Among 11 films with (100) faces, one with an ionisation energy of 4.115 eV, within 0.070 eV, is to be found. Candidates are calculated one by one with revPBE in SIESTA 5.4.2. The atomic positions and cell shapes come from an earlier relaxation with PBEsol. Before the search, we gather the band gap of each candidate from earlier calculations into a table.

```
candidate,crystal structure,film,band gap (eV)
HfSiO4(100),Pmn2_1,8.9 Å,3.2
Mg2CdO3(100),C2/m,19.8 Å,1.9
InHO2(100),Pmn2_1,4.9 Å,1.6
Zr2SO3(100),–,"10 Å, S at the surface",1.4
Mg2SiSnN4(100),I-4,11.8 Å,0.2
Pb4TeSe3(100),C2/m,21.4 Å,0.7
ZrTiO4(100),C2/m,15.2 Å,1.9
NaLiAsPN4(100),I-4,12.4 Å,1.2
In5Bi2P3(100),I-4m2,8.8 Å,0.3
TiWO4(100),Imm2,8.0 Å,0.2
BaScIO2(100),Cmcm,6.0 Å,2.6
```

Earlier calculations on films with (100) faces show that the ionisation energy mostly increases with the band gap. This rule, which we apply only to films with (100) faces, guides the choice. Starting with NaLiAsPN4(100), we find an ionisation energy of 4.199 eV. We are above the target, so we move to Pb4TeSe3(100), with a smaller band gap of 0.7 eV. Its result is 4.906 eV. Contrary to the rule of thumb, Pb4TeSe3(100) takes us further from the target. Other factors besides the band gap must play a role, and we carry on. Since the value is too high, we look for a smaller band gap. TiWO4(100), at 0.2 eV, gives 3.140 eV. The linear estimate from the last two results is a band gap of about 0.5 eV. We take In5Bi2P3(100), whose band gap of 0.3 eV is nearest, and obtain 4.067 eV. The result fits the target of 4.115 eV, so this is the crystal we wanted. In all, the search took four runs.